This section asks which share of N replaced by C gives TaNb4N5 (Amm2) a volume per atom of 11.641 Å³, within 0.030 Å³. Each run is a PBE calculation in SIESTA 5.4.2. We can run calculations at 0, 40, 60, 80 and 100 %, and at no other settings.

The search begins at 60 %, with a result of 11.346 Å³.

Since the result is too low and the direction is not yet known, a second run at 100 % is needed. It yields 11.652 Å³.

Since this lies within the tolerance, no further runs are needed.

Between the runs, an interpolation suggests that 11.641 Å³ is reached exactly at about 98.6 %.